Which of these 14 crystals that contain zinc has a density of 4.04 g/cm³, within 0.09 g/cm³? We calculate the density with MACE-MPA-0+D3(BJ) in MACE 0.3.16, one candidate at a time. The table below lists the mean atomic mass of each candidate, which is already known.

| candidate | mean atomic mass (u) |
|---|---|
| Mg2ZnCd5O8 (Pm) | 50.3 |
| Na2ZnSnO4 (C222_1) | 36.8 |
| Zn2CdTe3 (Cmc2_1) | 104.3 |
| Zn3In3AsP2Te3 (Cm) | 88.4 |
| Zn5SnS6 (P3m1) | 53.2 |
| La2ZnO4 (I4/mmm) | 58.2 |
| Mg2Zn3O5 (C2/m) | 32.5 |
| ZnSe (P4/nmm) | 72.2 |
| ZnHgSnTe3 (Cm) | 127.9 |
| ZnHgS2 (R3m) | 82.5 |
| Mg5Zn3S8 (R3m) | 35.9 |
| MgZnGeSnO6 (R3) | 37.7 |
| Mg4ZnCdO6 (Cm) | 30.9 |
| MgZn3Cd2O6 (Cm) | 45.1 |

The search is guided by a trend seen in earlier results for crystals that contain zinc, where a higher mean atomic mass mostly goes with a higher density.

1. For Mg5Zn3S8, our first candidate, the calculation gives 3.60 g/cm³.
2. The result is below the target, so the next candidate should have a higher mean atomic mass. We take Mg2ZnCd5O8, whose mean atomic mass is 50.3 u, and get 5.67 g/cm³.
3. A linear estimate from the last two results points to a mean atomic mass near 39.0 u. The closest remaining candidate is MgZnGeSnO6 (37.7 u), which gives 5.79 g/cm³.
4. This is a reminder that mean atomic mass is only a guide. The result for MgZnGeSnO6 went the wrong way, and the search goes on. To bring the result down, we pick a crystal with a lower mean atomic mass, namely Na2ZnSnO4 at 36.8 u. The calculation gives 4.06 g/cm³.

That is within the tolerance, so this crystal is the one we wanted.